Calculations with VASP 6.6.1 at the r2SCAN level are applied to 8 crystals that contain lead, one at a time, to find a crystal whose minimum direct gap is 0.799 eV within 0.100 eV.

Previous calculations have established the mean nearest-neighbour distance for each candidate, and the table that follows gathers these results.

```
candidate   structure  mean nearest-neighbour distance (Å)
Rb2SnPbF6      P4/mmm                               2.5440
CaZrPb2O6        P4mm                               2.1508
Zr2SnPb3O9       Amm2                               2.1046
HfSnPb2O6        Pmm2                               2.1076
ZrPb2O4        I4/mmm                               2.1652
CdPbO3            R-3                               2.1730
ZnPbO2           P4mm                               2.0971
Pb3Te2Se       I4/mmm                               3.1496
```

Since earlier results for crystals that contain lead show that those with a larger mean nearest-neighbour distance mostly have a smaller minimum direct gap, the mean nearest-neighbour distance of each candidate offered a guide to where its minimum direct gap would lie.

The first candidate is ZrPb2O4, whose minimum direct gap comes out as 2.267 eV. Too high a result leads next to Rb2SnPbF6, whose mean nearest-neighbour distance of 2.5440 Å is larger, and the calculation gives 2.347 eV. That Rb2SnPbF6 moves the result away from the target shows the limits of the rule of thumb, since the mean nearest-neighbour distance is not all that counts. Because the last value is too high, Pb3Te2Se is chosen next for its larger mean nearest-neighbour distance of 3.1496 Å, yielding 0.735 eV. The crystal thus satisfies the requirement, and the search concluded after three runs.